At which pressure does the mean nearest-neighbour distance of ReMoTe4 (P-6m2) reach 2.7469 Å, within 0.0006 Å? I answer this question with rVV10 calculations in the unnamed plane-wave code. For this question, I am limited to 0, 0.5, 1 and 2 GPa.

My first run is at 0 GPa. The result is 2.7527 Å. My result is too high at this point. Since pressure usually brings the atoms closer together, the next setting should be 0.5 GPa. It gives 2.7496 Å. The linear estimate from the last two runs puts the target at about 0.94 GPa. The nearest setting I can use is 1 GPa, and there I get 2.7465 Å. With this I have reached 2.7469 Å within the tolerance, after three runs in all.